The task is to find the strain along [001] under uniaxial stress at which MoTeS (Cm) has a band gap of 0.415 eV, to within 0.010 eV. Each run uses PBE+D3(BJ) in GPAW 26.7.0. Runs can only be done at 0, +1.5, +3 and +4.5 %. Nothing in between is available.

The first run, at 0 %, gives 0.671 eV. With the first run at an extreme setting giving too high a value, there was only one way to go, and +1.5 % was run next, giving 0.592 eV. A straight line through the two latest runs crosses the target at about +4.9 %. The run at +4.5 %, nearest to this, gives 0.413 eV. The target of 0.415 eV is met within the tolerance, and the search finishes after three runs.